## Selecting the strain along [010] under uniaxial stress for a given density in Ta3NbC4 (C2/m)

For Ta3NbC4 (C2/m), the strain along [010] under uniaxial stress is to be found at which the density equals 12.541 g/cm³ within 0.007 g/cm³. To this end, a series of calculations is performed in UPET 0.3.1 with PET-OMat-S. Runs were possible at -0.8, 0, +0.8 and +1.6 % only, and the discussion below is confined to these settings.

The first calculation, at +1.6 %, gives 12.495 g/cm³. At +0.8 %, the calculation gives 12.540 g/cm³. This setting was selected because the preceding value was too low and because stretching a crystal usually lowers its density. As this value is within the tolerance of the target, the search is concluded, having required two runs in total.